The band gap was to come to 2.040 eV, within 0.100 eV, for one of 9 crystals that contain lead. The candidates were calculated singly with TPSS in VASP 6.6.1. The crystal structures had been relaxed with PBEsol beforehand.

Known values of the mean atomic mass for the candidates were as follows:

| candidate | structure | mean atomic mass (u) |
|---|---|---|
| Pb3Te2S | I4/mmm | 151.5 |
| CaZr2PbO6 | Pmm2 | 52.6 |
| Ge5Pb2C | P3m1 | 98.7 |
| ZrTiPb2O6 | P4mm | 64.9 |
| GePb4 | R-3m | 180.3 |
| BaHf2PbO6 | P4/mmm | 79.8 |
| Ti2SnPbO6 | Fm-3m | 51.8 |
| SnPb2TeSe2 | Immm | 136.4 |
| CaZr2PbO6 | P4/mmm | 52.6 |

For crystals that contain lead, a higher mean atomic mass had mostly gone with a smaller band gap in earlier results, and this was used to decide which candidate to try.

BaHf2PbO6 came first and gave a band gap of 3.558 eV. This was too high, so a crystal with a higher mean atomic mass came next: SnPb2TeSe2, whose mean atomic mass was 136.4 u. It gave 0.000 eV. From the last two results, a linear estimate placed the target near a mean atomic mass of 103.9 u. The candidate closest to this, Ge5Pb2C with 98.7 u, gave 0.000 eV. Across three runs, the best result was 3.558 eV, obtained for BaHf2PbO6. The results and the rule guiding the search indicated that the wanted crystal should have a mean atomic mass between 79.8 u and 98.7 u. Since no untried candidate lay in that range, the search was ended there.